For ScB7N8 (Cm), we search for the strain along [010] under uniaxial stress that brings the band gap to 1.525 eV within 0.020 eV. Each run is a PBE+D3(BJ) calculation in GPAW 26.7.0. Only the settings 0, +1, +2 and +3 % can be computed, and the search is restricted to these values.

The search begins at 0 %, with a result of 1.061 eV. Because the first run already sat at the end of the range and came out too low, every remaining setting lies on one side of it. We therefore continued with +1 % and obtained 1.282 eV. The last two points, joined by a straight line, suggest about +2.1 %. We take the nearest available setting, +2 %, which gives 1.425 eV. A linear estimate from the last two runs puts the target near +2.7 %. We run at +3 %, the closest setting available, and get 1.538 eV. Since this is within the tolerance, we stop here.

Below, the same runs are set out in a single table, in the order in which they were carried out.

| strain (%) | band gap (eV) |
|---|---|
| 0 | 1.061 |
| 1 | 1.282 |
| 2 | 1.425 |
| 3 | 1.538 |